Among 15 crystals that contain cadmium, which one comes to an effective electron mass of 0.23 mₑ, within 0.02 mₑ? To find out, PBE+D3(BJ) calculations are run in SIESTA 5.4.2, one crystal at a time.

From previous calculations, the band gaps of the candidates are:

| candidate | structure | band gap (eV) |
|---|---|---|
| MgZn6CdO8 | Cm | 0.935 |
| Cd6Te3Se2S | Cm | 0.457 |
| Cs2CdClF3 | Immm | 3.701 |
| Na2Cd3Te4 | P-43m | 1.101 |
| MgZn2CdTe4 | Cm | 1.446 |
| Zn2Cd2GeSnO8 | Pmm2 | 0.419 |
| Mg2Zn2Cd2S5O | Cm | 1.362 |
| Cd3TeSeS | Cc | 0.625 |
| Cs2CdCl2F2 | I4/mmm | 3.610 |
| MgCdCl4 | C2/m | 3.978 |
| MgCdS10 | C2/m | 0.481 |
| CaCdSi2O6 | C2/c | 3.497 |
| Zn2Cd2SeS3 | P3m1 | 0.889 |
| ZnCdSiGeO6 | R3 | 2.305 |
| Zn5Cd2HgS8 | Pm | 1.464 |

Earlier results for crystals that contain cadmium show that those with a larger band gap mostly have a larger effective electron mass. This guides the choice of the next candidate.

1. The search begins with Mg2Zn2Cd2S5O, whose effective electron mass is 0.20 mₑ.
2. That is below the target, so the next candidate has a larger band gap: Zn5Cd2HgS8, at 1.464 eV. It gives 0.16 mₑ.
3. Against expectation, the result for Zn5Cd2HgS8 is further off. So more than the band gap matters, and we keep searching. Since the value lies below the target, we take ZnCdSiGeO6, whose band gap is larger at 2.305 eV. Its result is 0.24 mₑ.

So this crystal meets the target 0.23 mₑ, and no further candidates need to be checked.